The task: among 11 crystals that contain tin, find one with a maximum zone-centre phonon frequency without LO shift of 410.48 cm⁻¹, within 30.00 cm⁻¹. Each candidate takes a PBEsol calculation in VASP 6.6.1, run one after another. We start from the mean nearest-neighbour distance values of the candidates, which come from earlier calculations:

```
candidate,mean nearest-neighbour distance (Å)
Sr2ZrSnO6 (I4/m),2.1693
Ba3HfSn2O9 (P-3m1),2.2379
BaSnCO (P3m1),2.2257
GeSnSeS (P3m1),2.6479
SnPbTe2 (P4/mmm),3.1849
Hf3SnO8 (P-4m2),2.0453
MgAuSn (P6_3mc),2.7481
ZnIrRuSn (P4mm),2.6569
BaSn (Cmcm),3.2706
TiSnPb2O6 (Pmm2),2.0483
Si5Sn2Pb (P-42m),2.4781
```

Earlier results for crystals that contain tin show that those with a larger mean nearest-neighbour distance mostly have a lower maximum zone-centre phonon frequency without LO shift. We use this to guide the choice.

First comes TiSnPb2O6: 718.81 cm⁻¹.

Too high. We pick a crystal with a larger mean nearest-neighbour distance, Si5Sn2Pb (2.4781 Å), and get 421.19 cm⁻¹.

This is the crystal we were looking for.